At what strain along [11-20] under uniaxial stress does the transverse strain of LaRh3 (R-3m) reach -0.712 %, within 0.070 %? This is determined by calculations with PET-OMat-S in UPET. Calculations are possible at -2, -1, +1 and +2 % and at no other settings.

A first run is made at +1 %. It gives -0.359 %. The value obtained is too high. Physically, a crystal that is stretched in one direction usually shrinks across it. The search accordingly proceeds to +2 %, with a result of -0.683 %. The target is -0.712 %, and this result falls within the tolerance. The search ends after two runs.